To find which of 8 films that contain phosphorus reaches a work function of 5.27 eV (within 0.04 eV), candidates were run one by one with PBEsol in GPAW 26.7.0. From earlier calculations, the mean nearest-neighbour distance of each candidate is:

\begin{tabular}{lrrr}
\hline
candidate & crystal structure & film & mean nearest-neighbour distance (Å) \\
\hline
Ta3Nb3P2C4(10-10) & – & 8 Å, P at the surface & 2.246 \\
AlIn2Sb2P(010) & Imm2 & 6.6 Å & 2.622 \\
MgGeAsP(11-20) & R3m & 6.0 Å & 2.395 \\
GeP3(10-11) & R-3m & 15.4 Å & 2.286 \\
Na3P(10-10) & P6\_3/mmc & 12.8 Å & 2.748 \\
AlGeP(11-20) & P3m1 & 5.9 Å & 2.364 \\
TaP(110) & I4\_1md & 7.0 Å & 2.445 \\
B2PN(11-20) & R3m & 4.3 Å & 1.609 \\
\hline
\end{tabular}

Among films that contain phosphorus, a larger mean nearest-neighbour distance has mostly gone with a smaller work function in earlier results, and the search uses this as a guide.

A first calculation for B2PN(11-20) returns 5.50 eV. Next, GeP3(10-11), picked for its larger mean nearest-neighbour distance of 2.286 Å because the last value was too high. It returns 4.47 eV. Too low. Moving to a smaller mean nearest-neighbour distance, the next candidate is Ta3Nb3P2C4(10-10) (2.246 Å), which gives 5.00 eV. After three runs, the search ends without a candidate. The guiding rule and the data collected place the required mean nearest-neighbour distance between 1.609 Å and 2.246 Å, and no remaining untried candidate lies there. Closest result: B2PN(11-20), with 5.50 eV.